# Screening of crystals of three elements with respect to minimum direct gap

Among 10 crystals of three elements, the one with a minimum direct gap of 1.55 eV, within 0.09 eV, was sought. The minimum direct gap was calculated for one candidate at a time at the WC level with FLEUR. The crystal structures had been relaxed beforehand with r2SCAN. The table below summarizes the mean atomic mass of the candidates, which was known prior to the search.

| candidate | mean atomic mass (u) |
|---|---|
| CsGeBr3 (cubic perovskite) | 89.05 |
| Sc5AlN6 (R32) | 27.98 |
| Sc3C2I (P-3m1) | 47.63 |
| RbGeI3 (R3m) | 107.76 |
| CsCaBr3 (cubic perovskite) | 82.54 |
| Mg2SeS (R-3m) | 39.91 |
| Mg4TeSe3 (Pm-3m) | 57.72 |
| GePb3Te4 (P4/mmm) | 150.58 |
| NaGeI3 (cubic perovskite) | 95.26 |
| ScNiBi (half-Heusler) | 104.21 |

The choice of the next candidate was based on earlier results for crystals of three elements, according to which a higher mean atomic mass is mostly accompanied by a smaller minimum direct gap.

The calculation for Sc3C2I, chosen as the first candidate, yielded 0.60 eV. The value being below the target, the next candidate was Sc5AlN6, which has a lower mean atomic mass (27.98 u). It gave 1.61 eV. Since this result lies within the tolerance, the search was concluded with this crystal.